A wanted ionisation energy and where to find it among films with (010) faces

Among 15 films with (010) faces, we look for one whose ionisation energy equals 10.23 eV to within 0.10 eV. The ionisation energy is calculated with PBE0@PBE in GPAW 26.7.0, one candidate after another. Before these calculations were made, the crystal structures had been relaxed with a different method, PBEsol.

Each candidate's band gap is already available from earlier calculations, and the table below sets these values out.

| candidate | crystal structure | film | band gap (eV) |
|---|---|---|---|
| ZnCd3HgTe5(010) | Cm | 6.8 Å | 2.793 |
| Al3GaP4(010) | Cm | 3.9 Å | 3.639 |
| AlGa2AsP2(010) | Cm | 7.8 Å | 2.564 |
| AlGaIn2As3P(010) | Cm | 6.2 Å | 1.633 |
| Zn4SeS3(010) | Cm | 5.8 Å | 4.527 |
| GaInN2(010) | Cm | 5.0 Å | 2.360 |
| Ga3SbAsP(010) | Cm | 8.1 Å | 2.221 |
| CsGaSe3(010) | P2_1/c | 6.4 Å | 3.768 |
| GaAlAs2(010) | Pmc2_1 | 6.9 Å | 2.728 |
| SiGeO4(010) | Pc | 15.3 Å | 4.216 |
| CaZnF4(010) | Cmmm | 14.1 Å | 7.678 |
| Ga5InAs6(010) | Cm | 18.2 Å | 1.966 |
| Ta2O5(010) | Cmmm | 19.5 Å | 3.445 |
| ZrS2(010) | P2_1/c | 12.7 Å | 2.388 |
| Zn2SeS(010) | Cm | 9.7 Å | 4.068 |

For films with (010) faces, earlier results suggest that the band gap and the ionisation energy tend to rise together: a larger band gap mostly comes with a higher ionisation energy. This helps us choose among the candidates.

We start with Ga3SbAsP(010), whose ionisation energy comes out as 5.63 eV.

Since the value is too low, the search turns to a larger band gap, choosing CaZnF4(010) (7.678 eV). It gives 10.27 eV.

This crystal thus meets the target of 10.23 eV within the tolerance, and the search is complete after two runs.